We have 10 films that contain tantalum, and we want the one whose ionisation energy comes to 8.0 eV, give or take 0.1 eV. Each candidate gets its own LDA calculation in VASP. From earlier calculations, we already know the band gap of each candidate:

```
candidate,crystal structure,film,band gap (eV)
ScTaO4(001),P2/c,7.6 Å,2.92
TaNO(001),P2_1/c,10.1 Å,1.70
LuTaO4(010),Pc,15.1 Å,3.69
TaSeN(010),P2_1/c,5.7 Å,0.41
Ta2O5(001),C2/m,6.9 Å,2.54
TaNbO5(100),Pmn2_1,7.6 Å,2.35
Li2TaNbN4(010),C2/m,7.6 Å,0.49
LiTaO3(11-20),R3c,7.6 Å,3.05
YTaO4(010),P2/c,16.1 Å,4.13
TaAlO4(100),I-4m2,5.7 Å,1.78
```

Among films that contain tantalum, earlier results show that a larger band gap mostly comes with a higher ionisation energy. This guides which candidate we try next. We begin with LuTaO4(010). The calculation gives 7.7 eV. With the value below the target, YTaO4(010) is tried next for its larger band gap of 4.13 eV. The result is 7.9 eV. This is the crystal we were looking for, so the search ends here.